At what biaxial strain in the (0001) plane does the volume per atom of Cd2GeSnO6 (R3) come to 11.813 Å³, within 0.010 Å³? I answered this with PBE calculations in VASP. It should be said that runs could only be carried out at -1, -0.5, 0, +0.5 and +1 %, and no intermediate settings were considered.

At 0 %, the first calculation gives 11.873 Å³. It is known that stretching a crystal usually gives it more volume. As the result up to this point was too high, this pointed towards -1 %, which gave 11.753 Å³. A linear estimate from the last two runs puts the target at roughly -0.50 %, so the next run was at -0.5 %, the closest setting available. It gives 11.813 Å³. Since this is within the tolerance, the search stopped at this point, having taken three runs.